This search asks at which pressure the lattice parameter b of Rb2SrSnIBr5 (Pmmm) reaches 5.92 Å, within 0.01 Å. PBEsol calculations in VASP answer it. Runs exist only at the following settings: 0, 0.5, 1 and 2 GPa.

The search begins at 0 GPa, which gives 6.11 Å. So far the result is too high. Because pressure usually shortens the lattice parameters, the next run uses 0.5 GPa and obtains 6.05 Å. The last two runs, joined by a straight line, point to about 1.58 GPa. The closest available setting, 2 GPa, gives 5.92 Å. With this result inside the tolerance, the search is complete.